The aim is to find the strain along [001] under uniaxial stress at which Mg3MnO4 (C2/m) has a uniaxial stress of -2.151 GPa, within 0.400 GPa. Each run is a PBEsol calculation in the unnamed code. The available settings are -1.5, -0.75, +0.75 and +1.5 %, and runs at any other setting are not possible.

A first calculation at -1.5 % yields -4.069 GPa.

Value too low. The correction follows from the fact that more stretching needs more tensile stress, so +0.75 % is run next and gives 1.924 GPa.

A linear estimate from the last two runs puts the target near -0.78 %. The next run is at -0.75 %, the closest setting available, and gives -2.000 GPa.

This matches the target within tolerance. Three runs in total.